At which pressure does the lattice parameter c of GeSn2C2 (Imm2) reach 38.1419 Å, within 0.0200 Å? This is answered with LDA calculations in SIESTA 5.4.2. Calculations can be carried out only at the following settings: 0, 0.5, 1 and 1.5 GPa.

At 0 GPa, the first run gives 38.3735 Å. Physically, pressure usually shortens the lattice parameters. The value so far being too high, the next run uses 0.5 GPa and produces 38.2472 Å. A straight line through the last two runs reaches the target at about 0.92 GPa. The nearest available setting is 1 GPa, which gives 38.1322 Å. That result lies within the tolerance, so the search stops here after three runs.